ZrTiSn2O6 (P4/mmm): finding the pressure that gives the wanted volume per atom

We look for the pressure at which the volume per atom of ZrTiSn2O6 (P4/mmm) reaches 12.777 Å³, within 0.040 Å³, and answer this with PBEsol calculations in VASP. At present the workflow accepts just the settings 0, 4, 8 and 12 GPa.

Our first run uses 0 GPa and returns 13.043 Å³.

The result so far is too high. Since pressure lowers the volume per atom, the search moves to 4 GPa, which gives 12.763 Å³.

The value is close enough to 12.777 Å³, so no further runs follow.

An interpolation between the runs puts the exact value of 12.777 Å³ at about 3.80 GPa.